We seek the biaxial strain in the (001) plane at which the volume per atom of NbSiC2 (Pm) equals 12.115 Å³ to within 0.020 Å³. The calculations use PBEsol as implemented in GPAW. Runs are limited to 0, +1.2, +2.4 and +3.6 %, and no intermediate settings are available.

The initial calculation at 0 % yields 11.808 Å³. So far the value is too low. It is known that stretching a crystal usually gives it more volume. The search therefore moves to +1.2 %, which gives 11.985 Å³. The last two results define a straight line that meets the target at about +2.1 %. At +2.4 %, the nearest setting available, the value is 12.116 Å³. The result is within the tolerance of the target value, so no further runs are needed.